# Searching among films that contain sulfur for a given electron affinity

Among 13 films that contain sulfur, one is sought whose electron affinity equals 2.8 eV to within 0.1 eV. Candidates are calculated one by one with HSE06@PBE in GPAW 26.7.0. The crystal structures were relaxed beforehand with LDA.

Earlier calculations provide the following band gap for the candidates.

```
candidate,crystal structure,film,band gap (eV)
IrSbS(100),Pmn2_1,3.8 Å,0.79
Zn3SeS2(100),Imm2,3.8 Å,3.90
MgSnTeS(11-20),R3m,18.3 Å,0.81
Mg2SeS(11-20),R3m,18.2 Å,3.90
Cd2SeS(100),Pmn2_1,8.3 Å,2.63
PbS(001),rock salt,8.8 Å,1.37
Ge5Te4S(010),Cm,6.1 Å,0.75
HfSnS3(010),Pnma,5.5 Å,2.46
In2S3(0001),R-3c,8.7 Å,2.71
MgHgS2(11-20),R3m,6.1 Å,2.81
ZrSO(001),P2_13,8.5 Å,3.25
AlInS3(10-10),P6_3/mmc,6.8 Å,2.06
GeSnS2(010),Cm,5.8 Å,0.53
```

Earlier results for films that contain sulfur show that those with a larger band gap mostly have a smaller electron affinity. This guides the choice.

For the first candidate, AlInS3(10-10), the calculated electron affinity is 4.5 eV. The result exceeds the target. The next candidate should have a larger band gap, and Zn3SeS2(100), at 3.90 eV, is chosen. It yields 2.8 eV. This is the crystal sought. The search ends after two runs.